Which of 12 crystals of space group P3m1 has an elastic constant C33 of 159.34 GPa, within 7.00 GPa? To find out, I calculated the elastic constant C33 with MACE-MPA-0 in MACE for one candidate after another. From earlier calculations I already have the volume per atom of every candidate. They are listed here:

```
candidate    volume per atom (Å³)
Mg2Zn3CdTe6                32.581
Al3NiCuRu                  12.943
Si6GePb2C7                 13.595
Ag5Pd4Sn3                  18.011
Pt3Ir5Si4                  14.996
Mg4SiSnO8                  11.751
NbMoSiC                    13.017
LiGaSeS                    18.114
CdCu7O8                    12.144
In3AsPN                    23.619
Zn2CdSnO4                  14.840
Si3Sn                      23.956
```

In my earlier results for crystals of space group P3m1, those with a larger volume per atom mostly have a lower elastic constant C33. I used this to guide the choice, but only within crystals of space group P3m1.

For the first candidate, Si3Sn, I obtained 149.14 GPa. The result was below the target, so the next run was LiGaSeS, with its smaller volume per atom of 18.114 Å³. It gave 94.05 GPa. With LiGaSeS the value moved away from the target, which the rule of thumb did not predict. The volume per atom is not the whole story, and I continued. Since the result was too low, the next candidate needed a smaller volume per atom. I chose CdCu7O8, with 12.144 Å³, and got 157.29 GPa. That matches the target of 159.34 GPa within the tolerance, which makes this crystal the one sought. The search took three runs.